# Screening crystals of space group R3m for a given band gap

Using the unnamed code with r2SCAN+rVV10, the band gap is calculated for candidates from 9 crystals of space group R3m, one at a time, until one reaches 1.2 eV within 0.1 eV.

The formation energy of each candidate is known from earlier calculations and is listed below.

```
candidate	formation energy (eV/atom)
Ga2In3As3P2	-0.354
Al4SbAsP2	-0.518
GeBiSbTe4	-0.139
Lu3GaInN5	-1.301
VSbC2	0.670
In4SeS3	-0.718
SiPbSb2	0.229
ZnBe3Te3S	-0.583
SrCaNCl	-1.808
```

For crystals of space group R3m, previous results indicate that the band gap is mostly smaller where the formation energy is higher, and the search makes use of this. A first calculation, for SrCaNCl, returns 2.4 eV. This is too high, so a crystal with a higher formation energy comes next: In4SeS3, whose formation energy is -0.718 eV/atom. It gives 1.0 eV. The result lies below the target. The next choice, Lu3GaInN5, has a lower formation energy of -1.301 eV/atom and gives 1.5 eV. No crystal meeting the requirement was identified. The results gathered so far, together with the selection rule, indicate a formation energy in the range -1.301 eV/atom to -0.718 eV/atom. There is no untried candidate in that range. Of the crystals examined, In4SeS3 came nearest, at 1.0 eV.